### Setting the biaxial strain in the (001) plane to reach a wanted minimum direct gap for ZnGeN2 (Pna2_1)

The task: find the biaxial strain in the (001) plane at which ZnGeN2 (Pna2_1) has a minimum direct gap of 1.63 eV, give or take 0.01 eV. Each trial is a PBE calculation run in VASP. The available settings are limited to -2, -1, 0, +1 and +2 %.

The first run, at 0 %, gives 1.68 eV. Since the result is too high and one point says nothing about the trend, we also try −2 %. This gives 1.74 eV. A linear estimate from the last two runs puts the target at roughly +1.7 %. The nearest setting we can use is +2 %, which gives 1.52 eV. With the target between the values at 0 % and +2 %, we choose +1 % next. This gives 1.63 eV. This is within the tolerance, so the search ends here.